# Pressure needed for a given band gap in SiO2 (P3_121)

Which pressure gives SiO2 (P3_121) a band gap of 7.490 eV, to within 0.040 eV? r2SCAN+D3(BJ) runs in GPAW 26.7.0 settle this. The crystal structures were relaxed beforehand with LDA. Runs are possible only at the following settings: 0, 3, 6, 9 and 12 GPa.

The first run, at 3 GPa, gives 7.022 eV. This is too low, and one run does not show which way to go. A second run at 9 GPa gives 7.369 eV. A linear estimate from the last two runs gives about 11.1 GPa. The next run uses the nearest setting, 12 GPa, and gives 7.493 eV. The result is close enough to 7.490 eV, and the search is complete after three runs.